The question is which pressure brings the mean nearest-neighbour distance of Zr3Ti5Si8 (Pmm2) to 2.6306 Å, within 0.0010 Å. Calculations with r2SCAN in VASP 6.6.1 answer it. Runs are available only at 0, 2, 4 and 6 GPa.

The first run, at 0 GPa, gives 2.6459 Å. The last result was too high. Given that pressure usually brings the atoms closer together, 4 GPa is chosen next. It yields 2.6300 Å. This meets the target of 2.6306 Å within tolerance, so no further runs are needed. Exactly 2.6306 Å corresponds, by interpolation, to about 3.85 GPa.